TbYAl4 (P6/mmm): volume per atom controlled by biaxial strain in the (11-20) plane

At which biaxial strain in the (11-20) plane does TbYAl4 (P6/mmm) attain a volume per atom of 20.1 Å³, to within 0.1 Å³? This was determined from PBEsol calculations performed with the unnamed code. Calculations are available only at the following settings: -2.4, -1.2, 0 and +1.2 %.

At 0 %, the calculation gives 20.4 Å³. Because stretching a crystal usually gives it more volume, a value that is too high indicates on which side the target lies. The next run was therefore made at -1.2 % and yielded 20.1 Å³. With the target of 20.1 Å³ reproduced within the tolerance, the search is complete.